**Searching among crystals of space group R3m that contain arsenic for a wanted maximum zone-centre phonon frequency without LO shift**

The task is to find, among 14 crystals of space group R3m that contain arsenic, one whose maximum zone-centre phonon frequency without LO shift is 642 cm⁻¹, within 20 cm⁻¹. Candidates are calculated one after another with r2SCAN in VASP 6.6.1. The table below gives the known mean atomic mass of every candidate.

| candidate | mean atomic mass (u) |
|---|---|
| Al2SbAs | 62.66 |
| Al3B2As3P2 | 38.93 |
| Ga4SbAsP2 | 67.19 |
| B2SbAs | 54.58 |
| SbAs | 98.34 |
| Cd2AsCl | 83.80 |
| AlBAs2 | 46.91 |
| Al5As3P2 | 42.16 |
| AlInAsP | 61.92 |
| GaIn4AsP4 | 72.78 |
| GaIn3As4 | 89.23 |
| Al3Ga2As3P2 | 50.71 |
| Al3In2As3P2 | 59.73 |
| GaInAs2 | 83.60 |

The choice is guided by earlier results for crystals of space group R3m that contain arsenic, where a higher mean atomic mass mostly went along with a lower maximum zone-centre phonon frequency without LO shift.

First up is GaIn3As4, which gives 253 cm⁻¹. That's too low, so next is a crystal with a lower mean atomic mass: AlBAs2, at 46.91 u. It gives 638 cm⁻¹. The value is within the tolerance, so the search ends with this crystal after two runs.